### Search over biaxial strain in the (001) plane for a chosen mean nearest-neighbour distance of TaTe4 (P4/mcc)

The question here is which biaxial strain in the (001) plane brings the mean nearest-neighbour distance of TaTe4 (P4/mcc) to 2.8584 Å, within 0.0009 Å. I ran PBEsol in GPAW 26.7.0 to find it. The available runs cover -3.6, -2.4, -1.2 and 0 % and nothing in between.

Starting at 0 %, I obtain 2.8612 Å.
With the value too high, I used what is known from physics: stretching a crystal usually moves its atoms apart. That pointed me to −1.2 %, and the run gave 2.8565 Å.
The search ends without a match. The target, 2.8584 Å, falls between the results for the neighbouring settings −1.2 % and 0 %, and neither of them is close enough. I list −1.2 % as the nearest, with 2.8565 Å. Interpolating linearly between the two, I would expect the target at about −0.7 %.